### Screening of films with (111) faces for a target work function

The work function of 14 films with (111) faces is computed candidate by candidate at the r2SCAN level in the unnamed plane-wave code until a value of 3.60 eV within 0.08 eV is obtained.

Values of the mean nearest-neighbour distance from earlier calculations are given below for all candidates.

\begin{tabular}{lrrr}
\hline
candidate & crystal structure & film & mean nearest-neighbour distance (Å) \\
\hline
Ti2Ta9(111) & – & 10 Å, Ti at the surface & 2.703 \\
Ir(111) & fcc & 11.1 Å & 2.684 \\
Al2Ag3(111) & – & 12 Å, Al at the surface & 2.833 \\
Th2Pb3Bi3(111) & – & 11 Å, Bi at the surface & 3.324 \\
NaPb3(111) & Cu3Au type & 14.0 Å & 3.366 \\
TiPt3(111) & Cu3Au type & 9.0 Å & 2.627 \\
Cu9Au5Pd6(111) & – & 11 Å, Pd at the surface & 2.610 \\
Mo(111) & bcc & 6.3 Å & 2.613 \\
Ac3La(111) & Cu3Au type & 6.3 Å & 3.663 \\
Cu3Au(111) & Cu3Au type & 10.7 Å & 2.594 \\
Cu9Ag6Au5(111) & – & 11 Å, Ag at the surface & 2.613 \\
InPt3(111) & Cu3Au type & 4.6 Å & 2.755 \\
LaPd3(111) & Cu3Au type & 9.8 Å & 2.883 \\
Al3Sb2(111) & – & 12 Å, Sb at the surface & 2.851 \\
\hline
\end{tabular}

In previous results for films with (111) faces, the mean nearest-neighbour distance and the work function tend to move in opposite directions, so a larger mean nearest-neighbour distance is taken to indicate a smaller work function when candidates are selected.

InPt3(111) is calculated first and gives 4.98 eV. The result lies above the target, and the next candidate is therefore NaPb3(111), whose mean nearest-neighbour distance is larger at 3.366 Å. A value of 3.65 eV is obtained. The search ends with NaPb3(111), whose value of 3.65 eV lies within the tolerance. Two runs were performed in total.